Screening of indium-doped crystals for a target change in volume per atom

Sought: which of 13 indium-doped crystals has a change in volume per atom of 2.4 %, within 0.1 %. The change in volume per atom is calculated with r2SCAN in VASP 6.6.1, one candidate at a time. The candidates and their distance to the site's neighbours, taken from earlier calculations:

| candidate | crystal structure | defect | mean distance to neighbours (Å) |
|---|---|---|---|
| Li2ZnPd4Sn | R-3m | In-doped, cell of 32 atoms | 2.725 |
| PtSnSe4 | Imma | In-doped, cell of 24 atoms | 2.761 |
| Cd6SeS5 | Cm | In-doped, cell of 36 atoms | 2.603 |
| Zn2SeS | P3m1 | In-doped, cell of 36 atoms | 2.658 |
| NaLiGeTeO6 | R3 | In-doped, cell of 40 atoms | 2.139 |
| GeSnTeS | R3m | In-doped, cell of 28 atoms | 2.783 |
| MgZn2CdS4 | P3m1 | In-doped, cell of 32 atoms | 2.585 |
| LaNbSi2O8 | I-4m2 | In-doped, cell of 48 atoms | 2.026 |
| GeC | R3m | In-doped, cell of 30 atoms | 2.171 |
| ZnSnSb2 | I-42d | In-doped, cell of 32 atoms | 2.819 |
| Mg3Sb2 | P-3m1 | In-doped, cell of 45 atoms | 3.042 |
| TaSiC2 | P3m1 | In-doped, cell of 36 atoms | 2.220 |
| MgGeAs2 | I-42d | In-doped, cell of 32 atoms | 2.616 |

Previous results for indium-doped crystals indicate that a larger distance to the site's neighbours mostly comes with a smaller change in volume per atom. Candidates were chosen with this in mind.

First candidate: In-doped PtSnSe4. Result: 1.5 %. The value lies below the target. A smaller distance to the site's neighbours is therefore sought, and In-doped MgZn2CdS4, at 2.585 Å, gives 1.0 %. Contrary to the rule of thumb, the value for In-doped MgZn2CdS4 lies further from the target. Evidently more than the distance to the site's neighbours matters. The search proceeds. Since the last value falls short of the target, a candidate with a smaller distance to the site's neighbours is chosen. In-doped GeC (2.171 Å) gives 2.4 %. The crystal sought has been found.